### Finding the biaxial strain in the (111) plane that gives SrGeO3 (cubic perovskite) the wanted minimum direct gap

Using PBEsol+D3(BJ) in Quantum ESPRESSO, we look for the biaxial strain in the (111) plane at which SrGeO3 (cubic perovskite) reaches a minimum direct gap of 1.74 eV, allowing 0.02 eV either way. The available settings are -3.6, -2.4, -1.2 and 0 %, and no others can be run.

At −1.2 %, the first calculation gives 1.44 eV. That is too low, and from one run we cannot tell which way to go, so the second run is at −2.4 %. It gives 1.60 eV.

A linear estimate from the last two runs gives about −3.4 %. The nearest setting we can use is −3.6 %, and it gives 1.73 eV. The target of 1.74 eV is met within the tolerance, and the search ends here.

Every run from the steps above, in order:

```
strain (%)  minimum direct gap (eV)
−1.2                           1.44
−2.4                           1.60
−3.6                           1.73
```